At which shear strain between [11-20] and [1-100] does the minimum direct gap of Al2GaN3 (P3m1) come to 4.194 eV, within 0.010 eV? Calculations with HSE06@PBE in GPAW 26.7.0 answer this. Before these calculations, the structures were relaxed with PBEsol. Calculations can be run only at the following settings: 0, +1.5, +3 and +4.5 %.

Starting at 0 %, the calculation gives 4.343 eV. The starting setting sat at the edge of what is available, and the value it produced is too high. That leaves only settings on one side. Running +3 % next gives 4.223 eV. The value approached the target without reaching it, so the next run moves on to +4.5 %. It gives 4.150 eV. Between +3 % and +4.5 %, two adjacent settings, the result passes through 4.194 eV, yet neither setting lands within the tolerance. The closest result is 4.223 eV, from +3 %. A linear estimate places 4.194 eV at roughly +3.6 %.